Volume per atom of SiGeSnN4 (Pm) as a function of strain along [100] under uniaxial stress

At what strain along [100] under uniaxial stress does the volume per atom of SiGeSnN4 (Pm) reach 12.69 Å³, within 0.01 Å³? Calculations with PET-OMat-S+D3(BJ) in UPET are used to answer this. The available settings are limited to -1, -0.5, 0, +0.5 and +1 %.

At +0.5 %, the first run yields 12.80 Å³. So far the value is too high. The next setting, -0.5 %, is chosen on the side indicated by the fact that stretching a crystal usually gives it more volume, and it gives 12.72 Å³.

A straight line through the two latest runs meets the target at roughly -0.88 %. The next run is therefore at -1 %, the nearest available setting, giving 12.69 Å³. With this result inside the tolerance, the search is complete after three runs.